Among 16 crystals of space group P4/mmm, one with a bulk modulus of 159.86 GPa, within 7.00 GPa, is wanted. The calculations are done with SevenNet-0 in SevenNet, candidate by candidate.

The table below collects the volume per atom of the candidates, taken from earlier calculations.

```
candidate	volume per atom (Å³)
Ba2TiRuO6	13.260
CrGa2Fe	12.790
Nb3Co12Mo	12.056
ZrHfAsC	16.393
SnPbSO2	17.393
BaSn2PbO6	14.377
Ca2TiNbO6	12.559
NaLaHf2O6	13.859
NaAgO	16.259
LiAgF2	13.738
LaTiAl2O6	10.242
LaLuAl2O6	10.495
SnPb3S4	26.556
Mn2FeCo	11.244
K2TaVS6	21.763
K2NbBiO6	14.443
```

Earlier results for crystals of space group P4/mmm show that those with a larger volume per atom mostly have a lower bulk modulus. We use this to guide the choice of the next candidate.

For Mn2FeCo, the first candidate, the calculated bulk modulus is 93.89 GPa. That is too low. Moving to a smaller volume per atom, we take LaTiAl2O6, whose volume per atom is 10.242 Å³. Its result is 219.54 GPa. Drawing a straight line through the previous two points, the target should be near a volume per atom of 10.718 Å³. The nearest remaining candidate is LaLuAl2O6, at 10.495 Å³, which gives 198.09 GPa. After three runs, the search ends without a match. From the results so far and the rule that guided the search, the crystal we are looking for should have a volume per atom between 10.495 Å³ and 11.244 Å³. However, none of the untried candidates falls in that range. The closest result was that of LaLuAl2O6, at 198.09 GPa.